# Search over biaxial strain in the (10-10) plane for a given mean nearest-neighbour distance of AlN (wurtzite)

The runs below seek the biaxial strain in the (10-10) plane at which AlN (wurtzite) has a mean nearest-neighbour distance of 1.8831 Å, within 0.0010 Å. All of them were carried out with PBE in Quantum ESPRESSO. Because runs are possible only at -2.4, -1.6, -0.8 and 0 %, any setting outside this list lies beyond what the data set can address.

The search begins at 0 %, where the result is 1.9041 Å. The result up to here was too high. Given that stretching a crystal usually moves its atoms apart, the appropriate next setting was -1.6 %, and it gave 1.8895 Å. Drawing a straight line through the two most recent results puts the target at about -2.30 %. The closest setting that can be used is -2.4 %, which gives 1.8825 Å. The result falls within the tolerance around the target 1.8831 Å, which ended the search after three runs.